Using PBEsol in VASP 6.6.1, we search for the biaxial strain in the (001) plane that gives NbRu3 (Cu3Au type) a density of 11.77 g/cm³, within a tolerance of 0.01 g/cm³. In this set of calculations, runs are possible at -2.4, -1.6, -0.8 and 0 % and nowhere in between.

Our first calculation is at 0 %, and it gives 11.53 g/cm³. So far the result is too low. We know that stretching a crystal usually lowers its density. That points us to -1.6 %, and this run gives 11.69 g/cm³. Going by a straight line through the two latest runs, the target sits at about -2.40 %. We run at -2.4 % and obtain 11.77 g/cm³. That meets the target, so we stop after three runs.

For reference, every run from this section is collected in the following table, from first to last.

```
strain (%),density (g/cm³)
0,11.53
-1.6,11.69
-2.4,11.77
```